The task is to find the pressure that brings the minimum optical phonon frequency of CaCN2 (R-3m) to 270.99 cm⁻¹ within 3.00 cm⁻¹. To this end, calculations were performed with PBEsol in Quantum ESPRESSO. The runs are restricted to 0, 5, 10 and 20 GPa, and no other settings are available.

The initial run was made at 0 GPa and produced 249.49 cm⁻¹.

The starting setting was the most extreme one available. Its value fell short of the target. Settings on the far side do not exist, so the search moved the other way. With 10 GPa, the value is 289.06 cm⁻¹.

A linear estimate from the last two results places the target at about 5.4 GPa. The run was made at 5 GPa, the closest setting available, and yielded 271.94 cm⁻¹.

The tolerance is met, and the search is accordingly closed.